Target: a volume per atom of 13.488 Å³ for CoPd (P3m1), with a tolerance of 0.020 Å³. We vary the strain along [0001] under uniaxial stress and calculate each case with PBE in the unnamed code. The settings we can actually compute are -2.4, -1.2, 0, +1.2 and +2.4 %, and no others.

We start at 0 % and get 13.382 Å³. So far the result is too low. The physics helps here: stretching a crystal usually gives it more volume. Following that, we run +1.2 % and obtain 13.457 Å³. Good direction, not there yet. Going further to +2.4 % gives 13.537 Å³. The two neighbouring settings +1.2 % and +2.4 % give results on either side of 13.488 Å³, and both are outside the tolerance. +1.2 % is the nearer of the two, with 13.457 Å³. If we connect the two results with a straight line, it meets 13.488 Å³ at about +1.7 %.